Question: which biaxial strain in the (001) plane gives Si4SnC5 (I-4m2) a strain normal to the plane of 1.08 %, to within 0.10 %? Runs with tblite 0.8.0 at the GFN1-xTB level settle it. The calculations are limited to -1.5, -0.75, +0.75 and +1.5 %.

A first calculation at +1.5 % yields -1.34 %. So far the result is too low, and a crystal that is stretched in a plane usually gets thinner across it. The search therefore moves to +0.75 %, with -0.67 %. A straight line through the last two runs reaches the target near -1.21 %. The nearest available setting, -1.5 %, gives 1.36 %. The results at -1.5 % and +0.75 % enclose the target. At -0.75 %, between them, we get 0.68 %. The search ends without a match. The target, 1.08 %, lies between the results for the neighbouring settings -1.5 % and -0.75 %, yet both miss it by more than the tolerance. -1.5 % comes closest, at 1.36 %. Linear interpolation puts the target near -1.19 %.